For 11 crystals of space group I4/mmm that contain arsenic, a density of states near the Fermi level of 0.440 states/eV per atom is sought, within 0.020 states/eV per atom. One candidate at a time is calculated, using PBE in SIESTA. Relaxation of the structures was done beforehand, with PBEsol. The table below gives the known mean atomic mass of every candidate.

| candidate | mean atomic mass (u) |
|---|---|
| SrRu2As2 | 88 |
| BaPd2As2 | 100 |
| CsZr2As2 | 93 |
| BaAg2As2 | 101 |
| RbFe2As2 | 69 |
| BaNi2As2 | 81 |
| BaCo2As2 | 81 |
| KFe2As2 | 60 |
| BaCr2As2 | 78 |
| BaMn2As2 | 79 |
| TaAs2 | 110 |

Among crystals of space group I4/mmm that contain arsenic, a higher mean atomic mass has mostly been found together with a lower density of states near the Fermi level. The choice of candidates is guided by this.

The search begins with BaMn2As2. It gives 0.688 states/eV per atom. The result is too high. A higher mean atomic mass is therefore sought. CsZr2As2 is chosen (93 u), and it gives 0.545 states/eV per atom. From a straight line through the last two results, about 103 u is expected for the mean atomic mass. BaAg2As2 is nearest among those left, with 101 u. It gives 0.380 states/eV per atom. A linear estimate points to a mean atomic mass of about 98 u. Among the remaining crystals, BaPd2As2 is closest (100 u). For it, 0.426 states/eV per atom is found. This crystal meets the requirement. The search is finished after four runs.